Finding the share of Si replaced by Ge that gives SiO2 (P6_322) its target maximum zone-centre vibration frequency

The question for SiO2 (P6_322) is at which share of Si replaced by Ge its maximum zone-centre vibration frequency reaches 1189.4 cm⁻¹, within 10.0 cm⁻¹. We answer it with MACE-MPA-0 calculations in MACE. We can run the calculations at 0, 25, 50, 75 and 100 % and at no other settings.

First up is 0 %, giving 1225.0 cm⁻¹.
Too high at the very first setting, which was already at the edge of the range. So the search can only continue on one side, and 25 % is the next stop. It returns 1193.5 cm⁻¹.
Close enough to the target of 1189.4 cm⁻¹, so we are done after two runs.